Choosing the strain along [111] under uniaxial stress at which BaTiO3 (cubic perovskite) attains a required density

We want the strain along [111] under uniaxial stress at which BaTiO3 (cubic perovskite) has a density of 6.002 g/cm³, within 0.006 g/cm³. To find it, runs are made with rigid-ion Morse in LAMMPS. A run may be requested at -1, 0, +1 and +2 %, but not at any other setting.

A first calculation at 0 % yields 6.039 g/cm³.

The current value is too high. It is known that stretching a crystal usually lowers its density, so the appropriate next step is +2 %, for which the value is 5.961 g/cm³.

A straight line through the last two runs reaches the target at about +0.9 %. The nearest available setting is +1 %, which gives 6.000 g/cm³.

The value lies inside the tolerance, so the search finishes with three runs.